We want to find the pressure at which WO3 (P4/ncc) has a minimum direct gap of 1.294 eV, within 0.009 eV. The runs are done with vdW-DF-C09, using SIESTA. The calculations are limited to a fixed set of settings, namely 0, 2, 4 and 8 GPa, and no values in between are available.

Starting at 0 GPa, we find 1.107 eV.

The first run used a setting at one end of the available range, and its value came out too low. Only settings on one side remain, so the next run uses 4 GPa. It gives 1.220 eV.

From a linear estimate based on the last two runs, the target should lie near 6.6 GPa. The run at 8 GPa, as close as the settings allow, gives 1.289 eV.

This is within the tolerance, and the search is complete after three runs.

The table below lists every run described above, in the order in which they were made.

```
pressure (GPa),minimum direct gap (eV)
0,1.107
4,1.220
8,1.289
```